The target is a density of 13.893 g/cm³ for FeCo4Pt3 (I4/mmm), with a tolerance of 0.020 g/cm³. The setting to be varied is the biaxial strain in the (001) plane. All runs use PET-OMat-S in UPET 0.3.1. Runs are possible at 0, +1, +2 and +3 %, and at no other setting.

We begin at 0 %. The result is 14.026 g/cm³. So far the result is too high. It is known that stretching a crystal usually lowers its density. The search therefore moves to +2 %. The value there is 13.793 g/cm³.

A linear estimate from the last two results points to about +1.1 %. We take the closest setting, +1 %, and obtain 13.902 g/cm³. This lies within the tolerance of the target, so the search ends.